**Search over biaxial strain in the (110) plane for a specified volume per atom of Sr2TiO4 (I4/mmm)**

At what biaxial strain in the (110) plane does Sr2TiO4 (I4/mmm) have a volume per atom of 13.58 Å³, within 0.04 Å³? This is determined by calculation, using LAK in VASP 6.6.1. For this study, calculations are possible at -2, -1, 0, +1 and +2 % and at no other setting.

We began at 0 %, which gives 13.97 Å³. Because stretching a crystal usually gives it more volume, a value that is too high points towards -2 %. That setting is run next and yields 13.60 Å³. That lies within tolerance, and no further runs are needed.